Looking among 10 point defects in crystals that contain lead for a defect formation energy of -3.85 eV within 0.50 eV. Defect formation energy is calculated for one candidate at a time, with SevenNet-l3i5 in SevenNet 0.13.0. Each candidate already has a calculated outward shift of the neighbours, listed below.

```
candidate  crystal structure                                                                defect  mean outward shift of neighbours (Å)
Zr3PbO4F6              Fm-3m                                          Zr vacancy, cell of 27 atoms                                  0.15
MgPbTeSe                 R3m                                          Se vacancy, cell of 27 atoms                                  0.39
PbO                        –                                    O vacancy, sheet, cell of 35 atoms                                  0.12
TiTaPb2O6             P4/mmm                                          Pb vacancy, cell of 29 atoms                                  0.02
CdPbTe2                    –                                   Pb vacancy, sheet, cell of 35 atoms                                 -0.27
Pb5Se2S3                R-3m                             S vacancy (site 1 of 2), cell of 29 atoms                                  0.10
Pb5SeS4                 R-3m                             S vacancy (site 2 of 2), cell of 29 atoms                                  0.08
CaHf2PbO6               Imm2                                   Ca-on-Pb antisite, cell of 40 atoms                                 -0.13
Sn3PbO8                 Cmmm                             O vacancy (site 2 of 3), cell of 23 atoms                                 -0.08
CaPbF4                  R-3m  Ca vacancy, −1% biaxial strain in the (0001) plane, cell of 23 atoms                                  0.39
```

For point defects in crystals that contain lead, earlier results link a larger outward shift of the neighbours mostly to a higher defect formation energy, which guides the next choice.

The first candidate, the S vacancy in Pb5SeS4, gives 1.68 eV. This is too high, so a crystal with a smaller outward shift of the neighbours is taken next: the Ca-on-Pb antisite in CaHf2PbO6, whose outward shift of the neighbours is -0.13 Å. It gives -4.05 eV. This is the crystal sought, found after two runs.